The question is at which biaxial strain in the (0001) plane the volume per atom of Nb2CN (P-3m1) reaches 11.261 Å³, within 0.020 Å³. This can be answered with calculations using PET-OMat-S in UPET. The set of settings is fixed at -1, 0, +1 and +2 %, and runs outside that set are not possible.

I started at −1 %, which gives 10.973 Å³.

The value so far is too low. Since stretching a crystal usually gives it more volume, the next setting to try is +1 %, which gives 11.267 Å³.

That is within tolerance of the target, so the search stops here.